## Ionisation energy across films that contain selenium: locating a wanted value

We look for a crystal among 13 films that contain selenium with an ionisation energy of 6.354 eV, to within 0.080 eV. Each candidate is calculated separately, using r2SCAN in GPAW. We did not relax the structures with the same method: that step was done with PBE. The following table gives the band gap for each candidate, as obtained in earlier calculations.

| candidate | crystal structure | film | band gap (eV) |
|---|---|---|---|
| Pb6SeS5(100) | C2/m | 19.2 Å | 0.40 |
| In2Se3(0001) | R-3c | 6.3 Å | 1.08 |
| Zn2SeS(11-20) | P3m1 | 7.9 Å | 2.84 |
| HfSiSe(100) | P4/nmm | 7.1 Å | 0.29 |
| Mg3TeSeS(11-20) | P3m1 | 4.3 Å | 3.52 |
| GaCuSe2(110) | I-42d | 8.0 Å | 1.24 |
| SiSe2(110) | I-42d | 10.6 Å | 2.25 |
| TiSnSe4(110) | Imma | 5.3 Å | 0.70 |
| SnSe(001) | rock salt | 12.0 Å | 0.71 |
| CdSe2(001) | Pa-3 | 13.5 Å | 1.00 |
| Mg3Si3Se2O7(001) | – | 7 Å, Se at the surface | 1.46 |
| ZnHgTeSe(11-20) | R3m | 6.6 Å | 1.47 |
| Pb2SeS(11-20) | R-3m | 8.6 Å | 1.58 |

Earlier results for films that contain selenium show that those with a larger band gap mostly have a higher ionisation energy. This guides which candidate to try next. First up is GaCuSe2(110), with a result of 5.322 eV. The result is below the target. We move to a crystal with a larger band gap, Zn2SeS(11-20) at 2.84 eV, and obtain 6.319 eV. This is the crystal the search was looking for.